Determination of the biaxial strain in its plane yielding a specified mean nearest-neighbour distance for CdI2 (single layer)

Calculations with SevenNet-0 in SevenNet 0.13.0 were used to find the biaxial strain in its plane at which CdI2 (single layer) attains a mean nearest-neighbour distance of 3.0197 Å, within 0.0020 Å. Results can be obtained at -2, -1, 0, +1 and +2 %, and at no other settings.

The search was begun at 0 %, where 3.0380 Å was obtained. The result up to this point was too high. This, together with the fact that stretching a crystal usually moves its atoms apart, led to -2 % being calculated next, and 3.0199 Å was obtained. The target of 3.0197 Å was thus met within the tolerance, and no further runs were made.